# Which of the crystals that contain oxygen meets a target density

Here we search 10 crystals that contain oxygen for a density of 8.8 g/cm³, to within 0.1 g/cm³. Each candidate is calculated in turn with AM05, using VASP 6.6.1.

Already known for all candidates is the mean atomic mass, listed below.

```
candidate   structure  mean atomic mass (u)
PbAsO3          Fm-3m                    66
Zr5TiO6           P-6                    50
TiSiGe2O8        Cmmm                    29
Sr2ZrTaO6      P4/mmm                    54
TiTaSn2O6      P4/mmm                    56
Si3SnO8          Pmmm                    28
GeAsO3          Fm-3m                    39
SnAsO3          Fm-3m                    48
KLaO2            R-3m                    53
BaNaZrBiO6      F-43m                    56
```

For crystals that contain oxygen, earlier data suggest the mean atomic mass and the density mostly rise together: a higher mean atomic mass usually means a higher density. This steers the search.

For the first candidate, Zr5TiO6, the calculated density is 6.8 g/cm³. Since the value falls short, we turn to PbAsO3, with a higher mean atomic mass of 66 u. The result is 8.8 g/cm³. This crystal meets the target, so the search is done.